Among 8 crystals with the wurtzite structure, I am looking for one with a maximum zone-centre phonon frequency without LO shift of 337 cm⁻¹, within 10 cm⁻¹. I calculate the maximum zone-centre phonon frequency without LO shift one candidate at a time with PBEsol in Quantum ESPRESSO.

Earlier calculations already provide the bulk modulus of each candidate. I list these values here.

\begin{tabular}{lr}
\hline
candidate & bulk modulus (GPa) \\
\hline
HgS & 60 \\
MgS & 58 \\
BeTe & 61 \\
AgI & 34 \\
AlAs & 72 \\
BeO & 219 \\
LiF & 54 \\
ZnS & 80 \\
\hline
\end{tabular}

For crystals with the wurtzite structure, the maximum zone-centre phonon frequency without LO shift is mostly higher where the bulk modulus is higher, according to earlier results. This guided my choice.

1. I started with BeO. Its maximum zone-centre phonon frequency without LO shift comes out as 868 cm⁻¹.
2. Above target, so the next candidate is ZnS, with a lower bulk modulus of 80 GPa. It gives 339 cm⁻¹.

This crystal meets the target of 337 cm⁻¹, and I stopped the search here.